Searching among crystals of space group I4/mcm for a crystal with a target volume per atom

Out of 11 crystals of space group I4/mcm we seek one whose volume per atom is 19.34 Å³ to within 0.50 Å³, computing the volume per atom for one candidate at a time with PBE in Quantum ESPRESSO 7.5. The following table lists the candidates with their mean atomic mass, which is known beforehand.

<table>
<tr><th>candidate</th><th>mean atomic mass (u)</th></tr>
<tr><td>W2Ge</td><td>146.8</td></tr>
<tr><td>GaInO3</td><td>46.5</td></tr>
<tr><td>PbTiO3</td><td>60.6</td></tr>
<tr><td>In2Ni</td><td>96.1</td></tr>
<tr><td>Ba3HfO5</td><td>74.5</td></tr>
<tr><td>MnSn2</td><td>97.5</td></tr>
<tr><td>LuYO3</td><td>62.4</td></tr>
<tr><td>MnGe2</td><td>66.7</td></tr>
<tr><td>MnSi2</td><td>37.0</td></tr>
<tr><td>TlS</td><td>118.2</td></tr>
<tr><td>Cs3CoBr5</td><td>95.2</td></tr>
</table>

A guide for the search comes from earlier results for crystals of space group I4/mcm. Within this group, a higher mean atomic mass mostly goes with a larger volume per atom. The first run is for TlS and gives 25.67 Å³. The result lies above the target, which points to a lower mean atomic mass. The next candidate is Cs3CoBr5, with 95.2 u, and it gives 41.58 Å³. Cs3CoBr5 takes the value further from the target, not closer, which shows that the mean atomic mass is only part of the picture. The search carries on. Because the last result exceeds the target, MnSi2 is taken next for its lower mean atomic mass of 37.0 u. Its result is 12.55 Å³. Joining the last two results by a straight line gives a mean atomic mass of roughly 50.6 u for the target. The nearest candidate left is GaInO3 (46.5 u), and it gives 11.27 Å³. The rule of thumb fails for GaInO3, whose result moved away from the target. The mean atomic mass is not all that counts, and further candidates are tried. Because the last result falls short of the target, Ba3HfO5 is taken next for its higher mean atomic mass of 74.5 u. Its result is 19.26 Å³. This crystal is the one that was looked for, so the search ends here.